At what biaxial strain in the (100) plane does the density of Ba2ZrNbO6 (P4/mmm) come to 6.293 g/cm³, within 0.020 g/cm³? To find out, we ran SevenNet-0 calculations in SevenNet 0.13.0 at several settings. Because runs can only be done at -4.5, -3, -1.5 and 0 %, the question has to be settled at one of these settings.

A first run at −3 % comes out at 6.424 g/cm³. Our current value is too high. Physics points the way here: stretching a crystal usually lowers its density. Following that, we moved to 0 % and obtained 6.174 g/cm³.

A linear estimate based on the last two runs suggests about −1.4 %, so the next run is at −1.5 %, which comes out at 6.298 g/cm³. This meets the tolerance, and the search is finished.